Search over biaxial strain in the (001) plane for a set volume per atom in Ti2Ag (I4/mmm)

Target: a volume per atom of 16.85 Å³ for Ti2Ag (I4/mmm), within 0.02 Å³. The setting varied is biaxial strain in the (001) plane, and each run uses PBEsol in the unnamed code. The choice of setting is confined to -1.5, 0, +1.5 and +3 %.

Starting at 0 % gives 16.60 Å³. Because stretching a crystal usually gives it more volume, a value that is too low points towards +1.5 %. That setting yields 16.71 Å³.

A straight line through the last two runs reaches the target at about +3.4 %. The nearest available setting is +3 %, which gives 16.85 Å³. That meets the target of 16.85 Å³ within the tolerance, and the search stops after three runs.